Goal: a strain normal to the plane of 0.894 % ± 0.090 % for Hf2Ta3Nb2C7 (I4mm), by varying the biaxial strain in the (001) plane. Calculations: MACE-MPA-0, MACE. The available settings are -2, -1, +1 and +2 %, and no others.

Start at +1 %, which gives -0.436 %. A crystal that is stretched in a plane usually gets thinner across it. With the value too low, the search moves to -1 %, which gives 0.454 %.

A linear estimate puts the target at about -2.0 %, so -2 % is next and gives 0.925 %. This is within the tolerance of the target, so the search ends.

In order, the runs were as follows.

\begin{tabular}{lr}
\hline
strain (\%) & normal strain (\%) \\
\hline
1 & -0.436 \\
-1 & 0.454 \\
-2 & 0.925 \\
\hline
\end{tabular}